# A target band gap among crystals that contain zinc

This exercise looks for a band gap of 4.8 eV, within 0.2 eV, among 13 crystals that contain zinc. Candidates are run one after the other with PBE0@PBE in GPAW 26.7.0. The crystal structures were relaxed with PBE before these calculations.

The mean atomic mass needs no new calculation. Its values for all candidates are:

```
candidate	structure	mean atomic mass (u)
Mg9ZnCd2O12	C2/m	29.21
MgZnF4	Cmmm	27.61
BaSr7Zn4S12	Pm	58.20
MgZn2CdO4	P-42m	41.43
Mg9Zn2CdO12	C2/m	27.25
MgZnCd2Se2S2	Fmm2	67.07
MgZnCd6Hg2Te10	Pm	122.07
Sr2ZnS3	Pnma	56.13
Mg2ZnCd4HgTe8	Imm2	111.56
ZnGa2Cd2GeO8	Cm	45.02
Li2ZnCdP2	R3m	42.27
ZnBeS2	I-42d	34.63
HfZn2SiO6	R3	43.33
```

For crystals that contain zinc, earlier results link a higher mean atomic mass to a smaller band gap in most cases. The choice of candidates follows this rule. The search begins with ZnGa2Cd2GeO8, which gives 2.8 eV. This is too low, so the next candidate has a lower mean atomic mass: Mg9Zn2CdO12, with 27.25 u. It gives 5.1 eV. The last two results, joined by a straight line, point to a mean atomic mass near 29.57 u. Running Mg9ZnCd2O12, whose mean atomic mass of 29.21 u is the nearest among those left, gives 4.7 eV. This crystal meets the target of 4.8 eV, and the search stops here.